This memo reports a search among 9 crystals that contain nitrogen for one with a Debye temperature of 388.8 K, to within 20.0 K. Candidates are calculated one after another with PBEsol using Quantum ESPRESSO.

Known values of the volume per atom, from earlier calculations, are as follows.

| candidate | structure | volume per atom (Å³) |
|---|---|---|
| ScAlGa2N4 | P-4m2 | 11.83 |
| YIn2N3 | Immm | 13.13 |
| GaInN2 | R3m | 13.42 |
| SrCa2SbN | P4/mmm | 23.84 |
| Y2ScInN4 | R3m | 13.04 |
| CaCN2 | R-3m | 14.25 |
| ZrMoN2 | P-6m2 | 10.68 |
| TiMoN2 | P-6m2 | 9.65 |
| Al2InN3 | P-3m1 | 9.70 |

Among crystals that contain nitrogen, a larger volume per atom has mostly gone with a lower Debye temperature in earlier results, and the search uses this as a guide. The first candidate is ZrMoN2, and its Debye temperature comes out as 610.6 K. Too high. Moving to a larger volume per atom, the next candidate is CaCN2 (14.25 Å³), which gives 401.7 K. The crystal meets the requirement, so no further candidates are checked. Total: two runs.